**A crystal with the wanted electron affinity among films that contain oxygen**

Question: which of 8 films that contain oxygen reaches an electron affinity of 4.035 eV, to within 0.200 eV? Candidates are run one after another with vdW-DF2 in SIESTA. The structures used here come from an earlier relaxation with PBE.

The band gap of every candidate is already known from earlier calculations:

| candidate | crystal structure | film | band gap (eV) |
|---|---|---|---|
| TiVO4(010) | Cmmm | 6.6 Å | 0.17 |
| SiGeO4(110) | C222_1 | 15.2 Å | 3.82 |
| GeSnO4(010) | Cmmm | 10.0 Å | 0.65 |
| LiNbO3(11-20) | R3c | 10.4 Å | 3.04 |
| MgTi2O5(001) | Cmcm | 10.1 Å | 2.11 |
| TiGeO4(010) | Cmmm | 9.8 Å | 0.61 |
| BaSeO4(100) | Pnma | 13.7 Å | 3.33 |
| KCaCO3F(11-20) | P-6m2 | 10.3 Å | 3.92 |

Since earlier results for films that contain oxygen show a larger band gap mostly going with a smaller electron affinity, the search follows that pattern when choosing candidates.

1. First up is BaSeO4(100). Its electron affinity comes out at 2.430 eV.
2. Since that is too low, we pick MgTi2O5(001), whose band gap is smaller at 2.11 eV. Its result is 4.125 eV.

This is the crystal the search was after, found after two runs.